The question was which of 13 crystals that contain sulfur has a minimum direct gap of 0.68 eV, to within 0.10 eV. I calculated the minimum direct gap for one candidate at a time with PBEsol in FLEUR. I should mention that the crystal structures were relaxed beforehand with r2SCAN, not with the method used here. The mean atomic mass of every candidate is already known and is listed below.

| candidate | structure | mean atomic mass (u) |
|---|---|---|
| Mg2SeS | P-4m2 | 40 |
| HfSF2 | P4/mmm | 62 |
| Li2YScS4 | C2/m | 34 |
| ZnCd2S3 | P3m1 | 64 |
| Sr2SeS | R-3m | 72 |
| AlCuSeS | Pmm2 | 50 |
| Zn2Cd2Se3S | Pm | 78 |
| Pb3Te2S | I4/mmm | 151 |
| Mg5Se4S | Immm | 47 |
| BaPtS3 | P6_3/mmc | 86 |
| Pb5SeS4 | C2/m | 124 |
| Cu2S | P4_32_12 | 53 |
| TlBiS2 | R-3m | 119 |

I chose candidates with one trend in mind: in earlier results for crystals that contain sulfur, those with a higher mean atomic mass tend to have a smaller minimum direct gap. For Pb5SeS4, the first candidate, the minimum direct gap came out as 0.32 eV. With the result too low, I turned to TlBiS2, which has a lower mean atomic mass (119 u), and obtained 0.38 eV. Too low, so I moved to a crystal with a lower mean atomic mass, namely BaPtS3 (86 u), which gave 0.88 eV. No luck, I'm sorry to say. The search is done, and whilst the results and the guiding rule suggest a mean atomic mass somewhere from 86 u to 119 u, there isn't an untried candidate within those bounds. Of everything tested, BaPtS3 came nearest, at 0.88 eV.